At which strain along [11-20] under uniaxial stress does the volume per atom of SiGe2Sn (P3m1) reach 25.00 Å³, within 0.03 Å³? We answered this with calculations using PET-MAD-S 1.6+D3(BJ) in UPET. Calculations are available only at -2.4, -1.2, 0, +1.2 and +2.4 %, so the answer is limited to these settings.

Starting at 0 %, we obtain 24.85 Å³.

The value so far is too low, and since stretching a crystal usually gives it more volume, the next run moved to +1.2 %, which gave 25.00 Å³. The target, 25.00 Å³, is thus reached within the tolerance after two runs, and the search ends.